Choice of thickness of a film with (10-10) faces for a target minimum direct gap in InAs (wurtzite)

The task in this entry is to find the thickness of a film with (10-10) faces at which the minimum direct gap of InAs (wurtzite) comes to 0.45 eV, with a tolerance of 0.05 eV. I use LDA in VASP. The structures used here had been relaxed beforehand with PBE, not with the method of the calculations themselves. For this question I am restricted to runs at 3.8, 7.5, 11.3 and 15.1 Å.

The first run, at 3.8 Å, gives 1.29 eV. The first run used a setting at one end of the available range, and its result was too high. Only the settings on one side of it are left, so I run 7.5 Å next. It gives 0.71 eV. The last step went the right way but not far enough, so I go on to 15.1 Å. It gives 0.25 eV. With the target enclosed by the runs at 7.5 Å and 15.1 Å, I take 11.3 Å from the interval between them and obtain 0.44 eV. With this value inside the tolerance, the search is complete after four runs.